## Which thickness of a film with (11-20) faces gives NaLi5P2 (P3m1) the wanted band gap

For NaLi5P2 (P3m1), we look for the thickness of a film with (11-20) faces at which the band gap equals 0.85 eV to within 0.01 eV. Each run uses LDA in SIESTA. All crystals entered the calculations in structures previously relaxed with PBEsol. The available runs cover 4.3, 6.5, 8.6 and 10.8 Å and no other settings.

The search begins at 10.8 Å, which gives 1.13 eV. Run one was made at the edge of the available settings. Its value was too high, which leaves settings on one side only. Setting 6.5 Å comes next and gives 0.93 eV. The value moved toward the target without reaching it. At 4.3 Å, further on, the result is 0.85 eV. That meets the target of 0.85 eV within the tolerance. The search ends after three runs.